The question is which biaxial strain in the (001) plane gives Ge3N4 (Fd-3m) a density of 6.50 g/cm³, within 0.01 g/cm³. It was answered by calculations with PBEsol in the unnamed plane-wave code. Calculations are available only at the following settings: -1.5, -0.75, 0, +0.75 and +1.5 %.

The first run, at 0 %, gives 6.52 g/cm³. The value so far is too high. Since stretching a crystal usually lowers its density, the next setting to try is +0.75 %, which gives 6.47 g/cm³. No setting reaches the target within the tolerance. The target of 6.50 g/cm³ lies between the results for 0 % and +0.75 %, which are neighbours, but neither is close enough. The nearer one is 0 %, with 6.52 g/cm³. A straight line between the two results would hit the target at about +0.30 %.